**Finding the pressure that gives Ta2WMoS8 (P3m1) a chosen lattice parameter c**

At which pressure does the lattice parameter c of Ta2WMoS8 (P3m1) reach 23.6913 Å, within 0.0400 Å? We answer this with rev-vdW-DF2 calculations in CP2K 2026.2. The calculations cover only the settings 0, 1, 2 and 3 GPa.

At 0 GPa, the starting point, the calculation yields 24.4435 Å. The value so far is too high. Since pressure usually shortens the lattice parameters, the next run moves to 1 GPa, which gives 24.1340 Å. Drawing a straight line through the last two results, we expect the target at about 2.4 GPa. The nearest setting we can use is 2 GPa, which yields 23.8874 Å. A straight line through the two latest runs meets the target near 2.8 GPa. The closest setting on offer is 3 GPa. It returns 23.6829 Å. With this value inside the tolerance, the search stops. It takes four runs in all.